At which biaxial strain in the (001) plane the band gap of HfSiSn2O8 (Cmmm) reaches 1.84 eV, within 0.03 eV, is determined below by a series of PBEsol calculations in VASP 6.6.1. The available runs are restricted to the settings -1.5, 0, +1.5 and +3 %.

The initial run is made at 0 % and gives 2.17 eV. This is above the target, and a single run does not show in which direction to move. A second run is therefore made at +1.5 %. It gives 2.00 eV. A linear estimate from the last two runs places the target near +2.9 %. The closest setting available, +3 %, yields 1.85 eV. The result agrees with the target of 1.84 eV within the tolerance, so no further run is needed.

The runs described above are listed below in the order in which they were performed.

| strain (%) | band gap (eV) |
|---|---|
| 0 | 2.17 |
| 1.5 | 2.00 |
| 3 | 1.85 |